The question for RbYS2 (R-3m) is at which biaxial strain in the (0001) plane its minimum direct gap reaches 2.77 eV, within 0.01 eV. I am answering it with PBE calculations in CP2K. Before these calculations, the structures had been relaxed with PBEsol. For this question I am limited to the settings -3, -2, -1 and 0 %, and I cannot place runs between them.

At -3 % I get 2.67 eV. First run: extreme setting, value too low. Remaining settings lie on one side. Run at -1 % gives 2.85 eV. Fitting a line to the last two runs puts the target at about -1.9 %, so I went to -2 % as the nearest setting. It gives 2.76 eV. This meets the target within the tolerance, so I concluded the search after three runs.